# Locating the biaxial strain in the (0001) plane at which Si3SnO8 (P3) reaches a target density

Si3SnO8 (P3): the biaxial strain in the (0001) plane is sought at which the density equals 2.601 g/cm³ within 0.010 g/cm³. Runs use PBEsol in VASP 6.6.1. The available settings are limited to -3, -1.5, 0, +1.5 and +3 %.

The first run, at +3 %, gives 2.477 g/cm³.

The value is too low. Since stretching a crystal usually lowers its density, the next setting is 0 %, which gives 2.600 g/cm³.

This meets the target of 2.601 g/cm³ within tolerance, so no further runs are needed.